We search for the pressure at which the maximum atomic spin moment of FeCoAgPb (F-43m) equals 2.905 μB within 0.005 μB, using PBE in VASP 6.6.1. Runs can only be done at 0, 3, 6 and 12 GPa. Nothing in between is available.

The first run, at 0 GPa, gives 2.942 μB. With the first run at an extreme setting giving too high a value, there was only one way to go, and 6 GPa was run next, giving 2.872 μB. A straight line through the last two runs reaches the target at about 3.2 GPa. The nearest available setting is 3 GPa, which gives 2.905 μB. This meets the tolerance, which ends the search after three runs.